### Searching films with (110) faces for a crystal with the wanted minimum direct gap

You want to know which of 11 films with (110) faces comes to a minimum direct gap of 1.510 eV, give or take 0.100 eV. I work through them one at a time with PBEsol in the unnamed plane-wave code. From earlier calculations, the candidates have the following values of mean nearest-neighbour distance.

| candidate | crystal structure | film | mean nearest-neighbour distance (Å) |
|---|---|---|---|
| MgO(110) | rock salt | 10.4 Å | 2.0513 |
| ScN(110) | zinc blende | 8.6 Å | 2.0410 |
| InCuSe2(110) | I-42d | 8.2 Å | 2.3999 |
| Mg2Ge(110) | antifluorite | 13.5 Å | 2.7263 |
| LiCl(110) | rock salt | 14.3 Å | 2.4375 |
| CuCl(110) | zinc blende | 11.2 Å | 2.2347 |
| TaAgS3(110) | Cmcm | 9.7 Å | 2.4270 |
| TiO2(110) | I4_1/amd | 4.0 Å | 1.8216 |
| Pb7Se2S5(110) | C2/m | 8.2 Å | 2.7338 |
| ZrTiO4(110) | C2/m | 11.0 Å | 1.8780 |
| SrCaSbI(110) | P4/mmm | 9.9 Å | 3.1637 |

Earlier results for films with (110) faces show that those with a larger mean nearest-neighbour distance mostly have a smaller minimum direct gap, and I use that to guide the choice.

1. Mg2Ge(110) goes first, at 0.338 eV.
2. That is too low, so I take a crystal with a smaller mean nearest-neighbour distance next: InCuSe2(110), whose mean nearest-neighbour distance is 2.3999 Å. It gives 0.657 eV.
3. Since the result lies below the target, I pick MgO(110), whose mean nearest-neighbour distance is smaller at 2.0513 Å. It gives 2.108 eV.
4. Going by a straight line through the last two results, the target lies near a mean nearest-neighbour distance of 2.1950 Å. The closest remaining candidate is CuCl(110), at 2.2347 Å, which gives 1.548 eV.

This meets the target 1.510 eV within the tolerance, and the search ends with this crystal.